Finding the biaxial strain in the (0001) plane at which Ga7InSe8 (P3m1) reaches a wanted mean nearest-neighbour distance

We look for the biaxial strain in the (0001) plane at which Ga7InSe8 (P3m1) has a mean nearest-neighbour distance of 2.4889 Å (to within 0.0020 Å), using PBE+D3(BJ) in Quantum ESPRESSO. Runs can be performed at -4.5, -3, -1.5 and 0 %, but not at any intermediate setting.

We start at -3 %, which gives 2.4675 Å.

The result so far is too low. Since stretching a crystal usually moves its atoms apart, we move to 0 %, which gives 2.4880 Å.

The result falls within the tolerance, and no further runs are needed.